### Selecting one of the point defects in crystals that contain nitrogen by defect formation energy

This section searches 11 point defects in crystals that contain nitrogen for one with a defect formation energy of 5.6 eV within 0.3 eV. Each candidate's defect formation energy is calculated in turn with PET-OMat-S, using UPET. Earlier calculations give the following values of outward shift of the neighbours for the candidates.

```
candidate   crystal structure                                               defect  mean outward shift of neighbours (Å)
ZrNbN2                  P-6m2                          N vacancy, cell of 35 atoms                                 0.016
KLiHfN2                 P-4m2                         Li vacancy, cell of 29 atoms                                 0.113
Al2Ga2AsN3               P3m1                         As vacancy, cell of 31 atoms                                -0.234
ScInN2                   P3m1            N vacancy (site 4 of 6), cell of 35 atoms                                 0.091
GaInN2                    R3m                         Ga vacancy, cell of 27 atoms                                 0.342
GaAlN2                     Cm            N vacancy (site 4 of 6), cell of 35 atoms                                 0.017
GaIn3N4                 P-43m                         In vacancy, cell of 31 atoms                                 0.201
HfTi3N4                P4/mmm                         Hf vacancy, cell of 31 atoms                                 0.044
HfTi2N3                I4/mmm  N vacancy (next to 4 Hf and 2 Ti), cell of 29 atoms                                 0.029
ZrHfCN                    R3m                    N-on-C antisite, cell of 28 atoms                                 0.013
YSc2AlN4                   P2            Y vacancy (site 1 of 2), cell of 31 atoms                                 0.095
```

Among point defects in crystals that contain nitrogen, a larger outward shift of the neighbours has mostly gone with a higher defect formation energy in earlier results. This trend is used to choose which candidate to try.

The search starts with the Hf vacancy in HfTi3N4, which gives 3.5 eV. The result lies below the target. The next choice, the Li vacancy in KLiHfN2, has a larger outward shift of the neighbours of 0.113 Å and gives 2.4 eV. The result for the Li vacancy in KLiHfN2 moved away from the target, against the rule of thumb, so the outward shift of the neighbours is evidently not the only factor. The search continues. Since the result is below the target, the In vacancy in GaIn3N4 is chosen next for its larger outward shift of the neighbours of 0.201 Å. Its result is 5.8 eV. This meets the target of 5.6 eV to within tolerance, and the search among the crystals ends.